## Workflow record: maximum zone-centre vibration frequency of LiFe6Ge4 (R-3m) controlled by share of Ge replaced by Si

Runs with PET-OMat-S in UPET 0.3.1 were made to find the share of Ge replaced by Si at which LiFe6Ge4 (R-3m) had a maximum zone-centre vibration frequency of 461.93 cm⁻¹, within 4.00 cm⁻¹. Calculations could be carried out only at 25, 50, 75 and 100 %.

Starting at 50 %, the calculated value was 472.10 cm⁻¹. As the value exceeded the target and one run could not show the direction, a second run was made at 100 %. It returned 495.44 cm⁻¹. From the last two runs, a linear estimate placed the target near 28 %. The nearest available setting, 25 %, gave 452.85 cm⁻¹. No setting satisfied the tolerance. The results for the neighbouring settings 25 % and 50 % enclosed the target of 461.93 cm⁻¹, and the closer one was for 25 %, at 452.85 cm⁻¹. A straight line through both results crossed the target at about 37 %.